The question is at which biaxial strain in the (0001) plane the mean nearest-neighbour distance of Ga3Pt2 (P-3m1) reaches 2.520 Å, within 0.001 Å. I answered it with PBEsol calculations in VASP. Runs are only possible at -0.75, 0, +0.75 and +1.5 %, so I'll stick to those.

At +1.5 % the first calculation gives 2.518 Å. A run at one limit of the range gave a value that is too low. The search can only move inward from there. Next comes +0.75 %, with a result of 2.520 Å. That meets the target within the tolerance, after two runs.